Which of the crystals that contain silver has the wanted Fermi velocity?

Among 11 crystals that contain silver, one with a Fermi velocity of 4.525 ×10⁵ m/s, within 0.400 ×10⁵ m/s, is wanted. The calculations are done with PBE in GPAW, candidate by candidate. For the structure relaxation, PBEsol was used, which is not the method behind the values shown here. The table below lists the mean atomic mass of each candidate, which is already known.

| candidate | mean atomic mass (u) |
|---|---|
| InAg (R-3m) | 111.34 |
| InAgBi (Imm2) | 143.89 |
| TiAgPdSi (F-43m) | 72.56 |
| Ti2Ag (I4/mmm) | 67.87 |
| TiAlAgPd (F-43m) | 72.28 |
| AgAu2Sn (F-43m) | 155.13 |
| Nb2CuAg (P4mm) | 89.31 |
| Cu2AgIr (C2/m) | 106.80 |
| AgAu (WC type) | 152.42 |
| AlCoAg2 (P3m1) | 75.41 |
| AgW (Cmme) | 145.86 |

We can narrow the search with a trend seen in earlier results for crystals that contain silver: those with a higher mean atomic mass mostly also have a higher Fermi velocity.

For Nb2CuAg, the first candidate, the calculated Fermi velocity is 3.506 ×10⁵ m/s.

The value falls short of the target, so we go to a higher mean atomic mass. For Cu2AgIr (mean atomic mass 106.80 u), the result is 4.021 ×10⁵ m/s.

Since the result is below the target, we look for a higher mean atomic mass. InAg, at 111.34 u, gives 11.793 ×10⁵ m/s.

The search ends without finding the crystal. As the rule guiding the search and the results so far suggest, its mean atomic mass should be between 106.80 u and 111.34 u. No candidate that has not yet been tried lies in this interval. Of the crystals computed, Cu2AgIr gave the closest value, 4.021 ×10⁵ m/s.